Finding the thickness of a film with (10-10) faces at which VInC2 (P6_3mc) reaches a target surface energy

We want the thickness of a film with (10-10) faces at which VInC2 (P6_3mc) has a surface energy of 1.664 J/m², give or take 0.004 J/m². To find it we run PBEsol calculations with Quantum ESPRESSO 7.5. We're limited here, because the only settings available for a run are 5.9, 8.9, 11.8 and 14.8 Å.

Our opening run at 14.8 Å yields 1.675 J/m². The first run lay at the limit of the available settings, and its value is too high. Of the settings left, 8.9 Å is taken next. The result is 1.663 J/m². That result is within the tolerance, and the search ends.